### Finding the share of Ge replaced by Si at which MnPdGe (P-62m) has the required lattice parameter a

This section looks for the share of Ge replaced by Si at which the lattice parameter a of MnPdGe (P-62m) is 6.3719 Å, within 0.0300 Å. All runs use LDA in GPAW. Calculations can be carried out only at the following settings: 0, 33.3, 66.7 and 100 %.

The search starts at 0 %, which gives 6.9213 Å. With the first run at the end of the available range and its result too high, all remaining candidates lie on one side. 33.3 % is tried next and gives 6.4577 Å.

Since the last step was too small, the next run goes further, to 66.7 %, and gives 6.3801 Å. The search is complete, since this value is within the tolerance.